Biaxial strain in the (001) plane required for a target in-plane stress in Mg2Zn3O5 (Imm2)

This entry documents a search for the biaxial strain in the (001) plane at which Mg2Zn3O5 (Imm2) attains an in-plane stress of 0.54 GPa (tolerance 0.10 GPa), using MACE-MPA-0 in MACE. Results exist for the settings -1, -0.5, +0.5 and +1 % only. Intermediate settings were not computed.

A first calculation at +1 % gives 1.02 GPa. As more stretching needs more tensile stress, and the value obtained so far was too high, the search continued with -0.5 %. The result was -0.57 GPa. From the last two points, a linear estimate puts the target at roughly +0.55 %. The nearest setting is +0.5 %, where the result is 0.53 GPa. As the result falls within the tolerance, the search is complete.